# Matching a wanted phonon-limited electron mobility at 300 K within crystals that contain calcium

Out of 9 crystals that contain calcium, we want the one with a phonon-limited electron mobility at 300 K of 42.3 cm²/(V s), within 7.0 cm²/(V s). Candidates are calculated in turn with r2SCAN, using VASP 6.6.1. For the mobility, the bands were fitted to HSE06 in VASP, and the electron–phonon couplings come from a GGA in Quantum ESPRESSO.

Earlier calculations provide the effective electron mass for every candidate, listed in the following table.

```
candidate         electron mass (mₑ)
SrCa2Sb2 (P-3m1)                0.60
SrCa2P2 (P-3m1)                 0.74
SrCa2Te3 (P-3m1)                0.36
Ca2AuP (Heusler)                0.17
Sr2CaSe3 (P-3m1)                0.39
SrCa2Se3 (P-3m1)                0.40
CaAl2C2 (P-3m1)                 0.39
SrCa2As2 (P-3m1)                0.71
Ca3SeS2 (P-3m1)                 0.42
```

We can use what is known for crystals that contain calcium. In earlier results, those with a larger effective electron mass mostly had a lower phonon-limited electron mobility at 300 K, so that is how we pick. Starting with SrCa2P2, we get 30.6 cm²/(V s). Too low, which points to a smaller effective electron mass. SrCa2As2, at 0.71 mₑ, gives 29.3 cm²/(V s). SrCa2As2 went the wrong way despite its effective electron mass. So effective electron mass alone does not decide it, and the search goes on. Since that is too low, we choose Ca3SeS2, with a smaller effective electron mass of 0.42 mₑ, and obtain 72.0 cm²/(V s). Drawing a line through the last two points, the target sits near an effective electron mass of 0.62 mₑ. SrCa2Sb2 comes closest with 0.60 mₑ and gives 43.3 cm²/(V s). The search stops with this crystal, since it is the one we were looking for.